We search 13 crystals that contain gallium for a band gap of 0.4 eV, within 0.1 eV, calculating one candidate at a time with revPBE in FLEUR MaX-R8.1. PBE supplies the relaxed structures on which these calculations rest. The mean atomic mass is known for all candidates. The table collects it.

| candidate | structure | mean atomic mass (u) |
|---|---|---|
| GaAlP2 | Pmn2_1 | 39.66 |
| NbGaC2 | P6_3mc | 46.66 |
| GaNiCuPd | F-43m | 74.60 |
| GaN | wurtzite | 41.87 |
| GaNiCuAu | F-43m | 97.23 |
| ScGa2InN4 | Pm | 44.41 |
| GaBAs2 | R3m | 57.59 |
| Ga2AgAu | Heusler | 111.07 |
| GaAuTe2 | I4/mcm | 130.47 |
| AlGaPN | P3m1 | 35.42 |
| GaSb | zinc blende | 95.74 |
| Ga2O3 | R-3c | 37.49 |
| GaInCu2O4 | P-3m1 | 46.95 |

Among crystals that contain gallium, a higher mean atomic mass mostly goes with a smaller band gap, according to earlier results. This guides our next pick. First we calculate GaSb, which gives a band gap of 0.0 eV. That is too low, so we turn to a crystal with a lower mean atomic mass: GaNiCuPd, with 74.60 u. It gives 0.0 eV. The value is too low. Next comes GaBAs2, whose mean atomic mass of 57.59 u is lower, and it gives 0.2 eV. A linear estimate from the last two results points to a mean atomic mass of about 40.58 u. We take GaAlP2, at 39.66 u the closest remaining candidate, and obtain 1.7 eV. We fit a straight line to the last two results and read off a mean atomic mass of about 55.20 u. Next is GaInCu2O4, whose mean atomic mass of 46.95 u is closest. It gives 0.3 eV. So this is the crystal we want. The search takes five runs in total.